For 14 crystals of space group P2/m, the density of states near the Fermi level is calculated successively with LDA in GPAW until one is found with a value of 0.549 states/eV per atom, within 0.030 states/eV per atom. Prior to these calculations, the structures were relaxed with PBE. The mean atomic mass of each candidate is already known and is listed in the following table.

```
candidate   mean atomic mass (u)
Fe2CoPd                     69.3
TaWMo2                     139.2
Zn3Pt4Ge3                  119.4
FeCoNi                      57.8
RuMoTe2Se2                 101.7
Fe2CoPt                     91.4
Co5Ru                       66.0
Ti3Al2Ga                    44.5
Co3NiTe4                    93.2
Fe2NiPt                     91.4
Zn3Pt4Sn3                  133.3
Co3CuTe4                    93.8
TaNbMo2                    116.4
OsMoTe2Se2                 116.6
```

For crystals of space group P2/m, the density of states near the Fermi level has been found in most cases to decrease as the mean atomic mass increases, which informs the selection of the next candidate.

The initial candidate, TaWMo2, gives a value of 0.423 states/eV per atom. Since the value falls short of the target, the search turns to a crystal with a lower mean atomic mass, namely Zn3Pt4Sn3 (133.3 u). The result is 0.287 states/eV per atom. The calculation for Zn3Pt4Sn3 departs from the target rather than approaching it. This indicates that other factors besides the mean atomic mass play a part. The search goes on. As the result is too low, TaNbMo2 is chosen next, its mean atomic mass of 116.4 u being lower. It produces 0.681 states/eV per atom. A straight line through the last two results places the target at a mean atomic mass of about 122.1 u. Among the remaining candidates, Zn3Pt4Ge3 comes nearest, with 119.4 u, and gives 0.278 states/eV per atom. The value lies below the target. The next candidate is therefore OsMoTe2Se2, with a lower mean atomic mass of 116.6 u, and its calculation yields 0.549 states/eV per atom. With this value the search is complete, as this crystal meets the requirement.